### Sn2Pb2Se3S (I4/mmm): finding the pressure that gives a chosen lattice parameter c

The question is which pressure gives Sn2Pb2Se3S (I4/mmm) a lattice parameter c of 12.151 Å, to within 0.008 Å. I answered it with PBE calculations in the unnamed plane-wave code. Runs are only available at 0, 0.5, 1, 1.5 and 2 GPa.

At 2 GPa the result is 12.052 Å.

The value is too low, and since pressure usually shortens the lattice parameters, the next run uses 1.5 GPa. It gives 12.088 Å.

The last two runs, joined by a straight line, put the target near 0.62 GPa. The closest available, 0.5 GPa, gives 12.165 Å.

The target is bracketed by 0.5 GPa and 1.5 GPa. At 1 GPa, between them, the result is 12.126 Å.

The target of 12.151 Å lies between the results for 0.5 GPa and 1 GPa, which are adjacent settings, yet neither is within the tolerance. 0.5 GPa comes closest at 12.165 Å. Linear interpolation puts the crossing near 0.68 GPa.